Using HSE06@PBE in GPAW 26.7.0, the band gap of 12 crystals that contain arsenic is calculated one at a time until one comes to 1.667 eV, within 0.030 eV. Before these calculations, the structures had been relaxed with PBE.

The mean atomic mass of each candidate is already known and is listed below.

```
candidate              mean atomic mass (u)
GaB5As6 (Cm)                           47.8
LiGaAsI (R3m)                          69.6
Al2Ga2InSbAs4 (Cm)                     73.0
Al4BiAs3 (P-4m2)                       67.7
Al2In2AsP3 (Cmm2)                      56.4
GaAl3As4 (Pm)                          56.3
NaMgAs (P4/nmm)                        40.7
LiBeAs (P4/nmm)                        30.3
LiGaAsCl (I2_12_12_1)                  46.8
Tl3AsSe3 (R3m)                        132.1
Al2GaAsN2 (P2_1)                       37.8
K2NaAlAsP (Ima2)                       39.0
```

Among crystals that contain arsenic, a higher mean atomic mass has mostly gone with a smaller band gap in earlier results. That helped decide which candidate to try.

1. I started with LiGaAsI, which gave 1.238 eV.
2. The result lies below the target. The next candidate was GaB5As6, with a lower mean atomic mass of 47.8 u, and it gave 1.146 eV.
3. With GaB5As6, the result went the wrong way, which shows that the mean atomic mass doesn't decide everything. I continued the search. Since the result is below the target, I moved to a lower mean atomic mass and took LiBeAs (30.3 u), which gave 1.656 eV.

Since that is close enough to 1.667 eV, this crystal is the one the search was meant to find, and the search ends after three runs.